## Searching among crystals of space group Cm for a crystal with a chosen band gap

Calculations at the WC level in GPAW 26.7.0 are used here to find, one by one, which of 11 crystals of space group Cm has a band gap of 0.620 eV, within 0.100 eV. Before these calculations, all structures were relaxed with r2SCAN.

Known values of mean atomic mass for the candidates are collected below.

```
candidate     mean atomic mass (u)
Zr2SiGeO8                       34
Si4PbC5                         38
Ga3AlN4                         37
YSc2GaN4                        38
Al3Ga3Sb2As4                    69
SiGe2C                          46
SiPb2C                         114
Al6Ni3PtRu2                     61
SiSn2C                          69
Si4SnC5                         29
In2SbAs                        107
```

For crystals of space group Cm, earlier results indicate that band gap mostly falls where mean atomic mass is higher. The search uses this to pick candidates.

A first calculation on SiPb2C yields 0.000 eV. Since the result is too low, In2SbAs is chosen next for its lower mean atomic mass of 107 u, and it gives 0.000 eV. The value lies below the target. A candidate with a lower mean atomic mass is needed. Al3Ga3Sb2As4, at 69 u, gives 0.581 eV. With this result the crystal that was looked for has been found.